The aim was to find the pressure at which PbSe (rock salt) has a lattice parameter a of 6.068 Å, to within 0.010 Å, using PBEsol calculations in CP2K. Calculations are available only at 0, 2, 4 and 6 GPa, so the answer is limited to these settings.

The search began at 0 GPa, where the value is 6.183 Å.

Given that pressure usually shortens the lattice parameters, a value that is too high points toward 2 GPa, and the run there gave 6.107 Å.

The last step helped but did not go far enough, so 4 GPa, further along, came next and gave 6.042 Å.

The search ends without a match. The settings 2 GPa and 4 GPa are neighbours, and the target of 6.068 Å falls between their results, yet both miss the tolerance. The closest result, 6.042 Å, comes from 4 GPa. Interpolating linearly between the two suggests about 3.2 GPa.